Which of 12 crystals of space group I-4m2 has a minimum direct gap of 3.221 eV, within 0.100 eV? To answer this, the minimum direct gap was calculated one candidate at a time using r2SCAN in VASP. From earlier calculations, the volume per atom is available for every candidate, as shown in the following table.

| candidate | volume per atom (Å³) |
|---|---|
| Sc2AgAsSe2 | 27.82 |
| Cd3Se2S | 27.71 |
| TiGeO4 | 11.03 |
| GaIn2AsP2 | 24.66 |
| YNbSi2O8 | 11.06 |
| HfGeO4 | 12.21 |
| Al2BAs3 | 19.70 |
| GaIn2P3 | 23.81 |
| AlIn2AsP2 | 24.64 |
| Y2ScInN4 | 13.44 |
| Si2Ge | 20.89 |
| ZrGeO4 | 12.44 |

Among crystals of space group I-4m2, previous results suggest that when the volume per atom is larger, the minimum direct gap is mostly smaller, so this relation was used to select candidates.

The first candidate is Si2Ge, whose minimum direct gap comes out as 0.799 eV.

Since the result is too low, I chose a crystal with a smaller volume per atom next, namely YNbSi2O8 (11.06 Å³), and it gives 3.163 eV.

That is within the tolerance, which identifies this crystal as the one being searched for.